# Tuning the mean nearest-neighbour distance of MgTe (NiAs type) through the share of Mg replaced by Zn

The task was to set the share of Mg replaced by Zn so that MgTe (NiAs type) had a mean nearest-neighbour distance of 2.9068 Å, within 0.0050 Å. Calculations with OFR2 in VASP answered it. The available settings were 0, 16.7, 50, 83.3 and 100 %. No others could be used.

A first run at 0 % came out at 2.9424 Å.

The first run had used the setting at one end of the range. Its result was too high. Only settings on one side were left. The next was 16.7 %. It gave 2.9095 Å. This lay within the tolerance of the target, so we stopped.